### Finding the biaxial strain in the (11-20) plane that gives GaInAs2 (P3m1) a chosen density

We vary the biaxial strain in the (11-20) plane for GaInAs2 (P3m1). The goal is a density of 5.30 g/cm³, within 0.01 g/cm³. The calculations use PET-OMat-S+D3(BJ) in UPET 0.3.1. The runs are limited to -0.75, 0, +0.75 and +1.5 %.

The first setting tried is 0 %. It yields 5.39 g/cm³. Our value is too high. It is known that stretching a crystal usually lowers its density. This points to +1.5 % as the next setting. With +1.5 %, the value is 5.28 g/cm³.

One result at 0 % and one at +1.5 % enclose the target. The next setting, +0.75 %, lies between them. It gives 5.33 g/cm³. The target, 5.30 g/cm³, falls between the results for +0.75 % and +1.5 %. No setting lies between these two. Neither result is close enough. The best available is +1.5 %, which gives 5.28 g/cm³. Linear interpolation puts the target at about +1.20 %.